Target substitution energy in sulfur-doped crystals that contain selenium

The question is which of 11 sulfur-doped crystals that contain selenium has a substitution energy of 0.65 eV, within 0.04 eV. The substitution energy is calculated with PET-MAD-S 1.6 in UPET 0.3.1, one candidate after the other. Earlier calculations give the change in volume per atom of every candidate. The values are listed below.

```
candidate,crystal structure,defect,change in volume (%)
Se,Pm-3m,"S-doped, cell of 64 atoms",-0.312
PbSe,rock salt,"S-doped, cell of 32 atoms",-0.618
MgHgSe2,P-4m2,"S-doped, cell of 32 atoms",-0.877
Cu3SbSe4,I-42m,"S-doped, cell of 32 atoms",-0.973
Cu3AsSe4,I-42m,"S-doped, cell of 32 atoms",-1.014
Zn2TeSe,P2,"S-doped, cell of 24 atoms",-3.026
OsSe2,Pa-3,"S-doped, cell of 24 atoms",-1.008
Cu3PSe4,Pmn2_1,"S-doped, cell of 32 atoms",-1.065
K3BaSe2Cl,P4/mmm,"S-doped, cell of 28 atoms",-0.127
PdTeSe,P3m1,"S-doped, cell of 27 atoms",-0.666
PtTeSe,P3m1,"S-doped, cell of 27 atoms",-0.624
```

In earlier results for sulfur-doped crystals that contain selenium, the change in volume per atom and the substitution energy mostly rise together. A larger change in volume per atom points to a higher substitution energy. This guides the search.

First we calculate S-doped Cu3AsSe4. The substitution energy is −0.19 eV.

Below the target, so we move to a larger change in volume per atom. S-doped K3BaSe2Cl has −0.127 % and gives 1.80 eV.

By a straight line through the last two points, the target lies at a change in volume per atom near −0.640 %. We pick S-doped PtTeSe, with −0.624 %. It gives 0.09 eV.

A linear estimate from the last two results gives a change in volume per atom of about −0.461 %. The closest remaining candidate is S-doped Se, at −0.312 %. The result is 0.66 eV.

This crystal meets the target of 0.65 eV. The search ends here.